The task: find the pressure at which Zn4Te2SeS (Amm2) has a mean nearest-neighbour distance of 2.3851 Å, to within 0.0040 Å. Each run is a PET-OMat-S+D3(BJ) calculation in UPET. Keep in mind that runs can be done at 0, 2, 4 and 6 GPa and nowhere in between.

The first run, at 2 GPa, gives 2.4284 Å.
The current value is too high. Since pressure usually brings the atoms closer together, we choose 4 GPa, and the result is 2.4051 Å.
From the last two runs, a linear estimate puts the target at about 5.7 GPa. At 6 GPa, the nearest available setting, the result is 2.3844 Å.
That is close enough to 2.3851 Å, so we stop.